The aim is to find the share of Zn replaced by Cd at which Zn4TeSe2S (P-42m) has a lattice parameter c of 6.0831 Å (within 0.0200 Å), using r2SCAN calculations carried out with VASP 6.6.1. At 0, 25, 50, 75 and 100 %, and at no other setting, runs could be performed.

Starting at 0 %, the calculation yields 5.7243 Å.

The first run was made at one end of the available range, and its result was too low. Only settings on one side of it therefore remain, and the next run uses 50 %, which gives 5.9159 Å.

A linear estimate from the last two points puts the target near 94 %, so the next run is at 100 %, the closest available setting. It yields 6.1860 Å.

The linear estimate based on the last two runs is about 81 %. Running at the nearest available setting, 75 %, yields 6.0704 Å.

This lies within the tolerance, so the search ends here.